Which of 11 crystals of three elements has a formation energy of -0.60 eV/atom, within 0.08 eV/atom? We calculate the formation energy one candidate at a time with PBEsol in SIESTA. The volume per atom of each candidate is known from earlier calculations, as listed below.

| candidate | volume per atom (Å³) |
|---|---|
| NaZnSb (P4/nmm) | 23.40 |
| NaSiSn (P4/nmm) | 26.32 |
| Ga4InSb5 (Cm) | 30.15 |
| ZrTiGe2 (Pmma) | 17.34 |
| SrPdGe3 (I4mm) | 20.57 |
| ZrTiN2 (P4/mmm) | 10.77 |
| CoNiO3 (R-3) | 8.63 |
| Cu4PdSn (F-43m) | 13.49 |
| SrZrO3 (P4/mbm) | 13.81 |
| YNiPb3 (Cmmm) | 25.42 |
| AuRhSn2 (P-3m1) | 20.65 |

Guided by earlier results, in which crystals of three elements with a larger volume per atom mostly show a higher formation energy, the search proceeds accordingly.

1. We start with YNiPb3, whose formation energy comes out as -0.07 eV/atom.
2. This is too high, so a crystal with a smaller volume per atom follows: AuRhSn2 (20.65 Å³), giving -0.29 eV/atom.
3. From a straight line through the last two points, the target lies at a volume per atom near 13.93 Å³. We calculate SrZrO3 (13.81 Å³) and obtain -3.51 eV/atom.
4. The linear estimate is a volume per atom of about 19.99 Å³. SrPdGe3, whose volume per atom is 20.57 Å³, comes nearest and gives -0.63 eV/atom.

This crystal meets the target of -0.60 eV/atom, ending the search after four runs.